Question: which of the 14 crystals that contain vanadium has a Debye temperature of 526.17 K, within 20.00 K? I calculate the Debye temperature with PBEsol in the unnamed plane-wave code, one candidate at a time. I already have the mean atomic mass for each of them:

```
candidate,structure,mean atomic mass (u)
Ta2VCN2,Amm2,75.48
VWB4,Pmmm,46.34
ZrTiVN3,I4mm,38.68
TiV3Al2C2,P3m1,34.83
VPd2,Immm,87.93
Nb3VCN3,P3m1,47.96
HfV3CN3,P4mm,48.17
TiVB2,P4/mmm,30.11
VIrO4,Cmmm,51.19
TaV2,cubic Laves,94.28
V3MoN4,P-6m2,38.10
VRuGe,P-6m2,74.88
TaVN,P4/nmm,81.97
Li2NbVO6,P4/m,25.37
```

Among crystals that contain vanadium, a higher mean atomic mass has mostly gone with a lower Debye temperature in earlier results, so I let the mean atomic mass guide my choice.

1. The first crystal I calculate is VWB4, with a Debye temperature of 758.83 K.
2. Too high, so next a crystal with a higher mean atomic mass: VRuGe, at 74.88 u. It gives 390.02 K.
3. Since the value is too low, I pick HfV3CN3, whose mean atomic mass is lower at 48.17 u. Result: 691.72 K.
4. Above target, so I go to VIrO4, with a higher mean atomic mass of 51.19 u, and get 512.61 K.

This is the crystal I was looking for, and the search ends after four runs.